The aim is to identify which of 15 crystals of space group Imm2 has a maximum zone-centre phonon frequency without LO shift of 223.79 cm⁻¹, within 20.00 cm⁻¹. The maximum zone-centre phonon frequency without LO shift is calculated for one candidate at a time with PBEsol in the unnamed plane-wave code.

The table below lists the bulk modulus of the candidates, as determined in earlier calculations.

\begin{tabular}{lr}
\hline
candidate & bulk modulus (GPa) \\
\hline
SiGeSnPbO8 & 206 \\
Be4HgSe4S & 75 \\
Al5As2P3 & 81 \\
Ga5As4P & 72 \\
ZnCdHgTe3 & 44 \\
GaIn4Sb2P3 & 57 \\
Zn2CdHg2Te5 & 45 \\
TiMo3N2 & 287 \\
VMoN2 & 372 \\
Cu2GeTeS2 & 75 \\
Al2GaB2As5 & 90 \\
Al2In3As5 & 62 \\
Ga5AsP3N & 92 \\
In3AsP2 & 63 \\
CdHg2S3 & 61 \\
\hline
\end{tabular}

The choice of candidates is guided by earlier results for crystals of space group Imm2, in which a higher bulk modulus mostly goes with a higher maximum zone-centre phonon frequency without LO shift. Starting with SiGeSnPbO8, a value of 768.99 cm⁻¹ was obtained. To bring the value down, the search moved to a lower bulk modulus: ZnCdHgTe3, with 44 GPa, gave 172.79 cm⁻¹. Joining the last two results by a straight line, the target corresponds to a bulk modulus of approximately 58 GPa. The calculation for GaIn4Sb2P3, the nearest remaining candidate at 57 GPa, gave 306.49 cm⁻¹. As the last result is too high, Zn2CdHg2Te5, with a lower bulk modulus (45 GPa), was calculated next and gave 177.72 cm⁻¹. The range from 45 GPa to 57 GPa is indicated for the bulk modulus of the wanted crystal by the results so far and by the rule used to guide the search. No untried candidate is found in that range, so the search is closed without a result. The closest value obtained was that of Zn2CdHg2Te5, 177.72 cm⁻¹.